# Among crystals of space group Cm, a crystal with a given band gap

Among 8 crystals of space group Cm, the aim is to find one with a band gap of 3.96 eV, within 0.10 eV, by calculating the band gap with G0W0@PBE in VASP 6.6.1 for one candidate after another. Prior to the calculations, PBE was used to relax the crystal structures.

Already known for each candidate is the mean atomic mass, given in the following table.

```
candidate    mean atomic mass (u)
Ga4As3P                     66.83
ScGa2InO6                   39.52
Al2B3N5                     15.64
In2SiGeO7                   40.21
Na2LiC3N3O3                 14.91
AlGa3As2P2                  55.99
Al2InSbAs2                  73.40
Al2Ga4As3P3                 54.21
```

The choice is guided by earlier results for crystals of space group Cm: in these, a higher mean atomic mass mostly comes with a smaller band gap.

To begin with, ScGa2InO6 is calculated and yields 3.32 eV. Next, because the value is too low, comes Al2B3N5, whose mean atomic mass of 15.64 u is lower. Its result is 3.90 eV. The crystal thus meets the target within the tolerance, and the search ended.